We have 13 crystals that contain mercury and want one whose formation energy is -1.033 eV/atom, give or take 0.030 eV/atom. We calculate the formation energy for one candidate after another with MACE-MPA-0 in MACE 0.3.16. We know the mean nearest-neighbour distance of every candidate from earlier calculations. The table shows them.

| candidate | structure | mean nearest-neighbour distance (Å) |
|---|---|---|
| Li2HgSiSe4 | I-42m | 2.418 |
| ZnHg3Se2S2 | Cm | 2.515 |
| Hg4Te2SeS | Pm | 2.711 |
| ZnCd2HgO4 | P3m1 | 2.143 |
| GdCdHg | P6_3/mmc | 3.033 |
| HgSe | P3_221 | 2.547 |
| HgPb4Te5 | C2/m | 3.177 |
| Zn3CdHg2O6 | Cm | 2.073 |
| MgHg4S5 | R3m | 2.561 |
| Mg3HgTe2S2 | P3m1 | 2.606 |
| Hg3P2 | Pn-3m | 2.750 |
| HgPb2Te3 | Immm | 3.173 |
| Zn3HgTeS3 | Cm | 2.442 |

Among crystals that contain mercury, a larger mean nearest-neighbour distance mostly goes with a higher formation energy, judging by earlier results. That guides our choice here.

We begin with MgHg4S5 and get -0.385 eV/atom.

Since we're above the target, we try Zn3CdHg2O6, with its smaller mean nearest-neighbour distance of 2.073 Å. It gives -1.026 eV/atom.

This crystal meets -1.033 eV/atom, and we need to look no further.